To pin down the share of Ni replaced by Pt at which AlNi3 (Cu3Au type) had a density of 7.892 g/cm³, within 0.500 g/cm³, a series of r2SCAN runs was made in the unnamed plane-wave code. Only a fixed set of settings was available for the simulations: 0, 16.7, 50, 83.3 and 100 %.

The search began at 50 %, which gave 13.012 g/cm³. The first value was too high. Without knowing which way to move, we ran a second calculation at 0 %, which gave 7.691 g/cm³. That was close enough to 7.892 g/cm³, and the search ended after two runs.